Calculations with PBEsol in VASP 6.6.1 locate the share of Ti replaced by Co that brings the density of Ti (fcc) to 9.537 g/cm³, within 0.200 g/cm³. The computed data cover only the settings 0, 25, 50 and 100 %.

Run one, at 25 %, gives 5.808 g/cm³. The result falls short of the target, and a single run fixes no direction, so a trial at 50 % is made, giving 7.016 g/cm³.

The last step went the right way but not far enough, so 100 % is next, giving 9.437 g/cm³. The target of 9.537 g/cm³ is thus met within the tolerance.